# Films with (11-20) faces: picking a crystal with the desired ionisation energy

The task is to find, among 10 films with (11-20) faces, one whose ionisation energy is 6.0 eV within 0.1 eV. The ionisation energy comes from HSE06@PBE calculations in GPAW 26.7.0, run for one candidate at a time. These runs start from structures that had already been relaxed with PBEsol. For each candidate, the band gap from earlier calculations is as follows.

| candidate | crystal structure | film | band gap (eV) |
|---|---|---|---|
| Y3Al3S2O7(11-20) | – | 8 Å, S at the surface | 4.44 |
| GaAlSb2(11-20) | R3m | 8.7 Å | 1.15 |
| MgCdSeS(11-20) | R3m | 8.3 Å | 3.02 |
| AlGaInN3(11-20) | P3m1 | 6.5 Å | 2.17 |
| CsBiF6(11-20) | – | 8 Å, F at the surface | 5.57 |
| AlGa2SbP2(11-20) | – | 8 Å, Sb at the surface | 1.47 |
| AlSb(11-20) | wurtzite | 13.1 Å | 1.58 |
| GaInP2(11-20) | P3m1 | 6.0 Å | 1.72 |
| NaTlF2(11-20) | R-3m | 3.5 Å | 5.26 |
| GaAlAs2(11-20) | R3m | 14.0 Å | 1.40 |

For films with (11-20) faces, earlier results link a larger band gap to a higher ionisation energy in most cases. This is used to pick the next candidate. The first candidate is AlGaInN3(11-20), with an ionisation energy of 6.2 eV. The last result lies above the target. Going to a smaller band gap, the choice is GaInP2(11-20) with 1.72 eV, giving 5.9 eV. That matches the target within the tolerance, so the search stops with this crystal.